## Setting strain along [0001] under uniaxial stress for a target volume per atom in MgCuSe2 (R3m)

Which strain along [0001] under uniaxial stress gives MgCuSe2 (R3m) a volume per atom of 22.94 Å³? The tolerance is 0.01 Å³. Runs with PBEsol in VASP settle this. Only the settings -2, -1, 0, +1 and +2 % are available for runs.

The search starts at 0 %. The value there is 22.82 Å³. It is known that stretching a crystal usually gives it more volume. The value reached so far is too low. The next run therefore uses +1 %. Its result is 22.88 Å³. A straight line through the two latest points reaches the target at roughly +2.0 %. The setting +2 % comes closest. The run there gives 22.94 Å³. The run at +2 % gives 22.94 Å³. This is close enough to 22.94 Å³. In total, three runs were needed.

Table of runs, in order of calculation:

```
strain (%)  volume per atom (Å³)
0                          22.82
1                          22.88
2                          22.94
```